**Finding a crystal with a chosen mean nearest-neighbour distance among crystals of space group P3m1**

Which of 15 crystals of space group P3m1 has a mean nearest-neighbour distance of 2.448 Å, within 0.030 Å? We calculate the mean nearest-neighbour distance for one candidate at a time, using PBE in VASP.

The mean atomic mass of every candidate is known beforehand and is shown below.

```
candidate,mean atomic mass (u)
GaInBiAs,117.1
Zn5SnSe3S3,64.9
Ge8Sn4Te8SeS3,93.8
CdHg2Te3,149.4
Co8RhIr,76.7
K2NaNb3O9,34.9
Zn3Pb5SeS7,96.0
Si6GeSn,45.0
AlGaB2N4,21.8
Na3Li3P2,19.0
ZrSi2C3,30.6
BaTi3Pb2O9,56.0
AlGa4InN6,42.1
Si3Ge4Pb,72.7
Co2AgRu,81.7
```

A trend from earlier results guides the choice. Among crystals of space group P3m1, those whose mean atomic mass is higher mostly have a mean nearest-neighbour distance that is larger.

The first candidate is ZrSi2C3, which gives 1.959 Å. We are below the target, so the next crystal should have a higher mean atomic mass. Co2AgRu fits, with 81.7 u, and gives 2.513 Å. Drawing a straight line through the last two results, we expect the target near a mean atomic mass of 75.7 u. The closest remaining candidate is Co8RhIr at 76.7 u, and it gives 2.500 Å. We are above the target, so the next crystal should have a lower mean atomic mass. Si3Ge4Pb fits, with 72.7 u, and gives 2.462 Å. That value is near enough to the target, and we stop here with this crystal.